### Searching crystals that contain ruthenium for a chosen maximum atomic spin moment

To find which of 10 crystals that contain ruthenium reached a maximum atomic spin moment of 2.73 μB, within 0.06 μB, candidates were calculated singly with WC in SIESTA. Before these calculations, the crystal structures had been relaxed with PBE.

The table below shows the density of states near the Fermi level for every candidate, taken from earlier calculations.

| candidate | DOS within 0.2 eV of the Fermi level (states/eV per atom) |
|---|---|
| CoRuSiGe (Pm) | 0.61 |
| NaRu2BiO6 (R3) | 0.53 |
| Co3Cu5Ru2 (P-6m2) | 0.83 |
| Ca2ZrRuO6 (C2/m) | 0.30 |
| Ba2ZrRuO6 (Fm-3m) | 0.27 |
| MnRu3 (Pmmm) | 1.11 |
| Fe5Pt2Ru (Cmmm) | 1.35 |
| AlInCo4Ru2 (R-3m) | 0.71 |
| ZrRuPb2O6 (C2/m) | 0.30 |
| MnRu3 (Cmmm) | 1.77 |

Previous calculations on crystals that contain ruthenium had shown a tendency for the maximum atomic spin moment to be larger when the density of states near the Fermi level was higher. That tendency guided which candidate came next.

The calculation for Co3Cu5Ru2, the first candidate, gave 1.38 μB.

With the result too low, the next pick was MnRu3 (Cmmm), whose density of states near the Fermi level was higher at 1.77 states/eV per atom. It gave 2.89 μB.

Too high, and the search moved to a lower density of states near the Fermi level, choosing Fe5Pt2Ru (1.35 states/eV per atom), which gave 2.75 μB.

With that result, the search had found its crystal after three runs.